The question addressed was at what biaxial strain in the (001) plane the minimum direct gap of Ba2YNbO6 (Fm-3m) would be 2.830 eV, with a tolerance of 0.008 eV. It was answered by a series of LDA calculations in FLEUR MaX-R8.1. These calculations were performed on structures relaxed in advance with r2SCAN. Only the settings 0, +0.8, +1.6 and +2.4 % were accessible to the calculations.

The first run, at 0 %, gave 2.987 eV.
Because the opening run sat at an extreme of the range and its result exceeded the target, the search continued from the one side left open. Setting +1.6 % was tried next and yielded 2.880 eV.
A straight line through the last two results reached the target at about +2.35 %. The nearest available setting was +2.4 %, which gave 2.831 eV.
As this was within the tolerance, the search stopped at that point.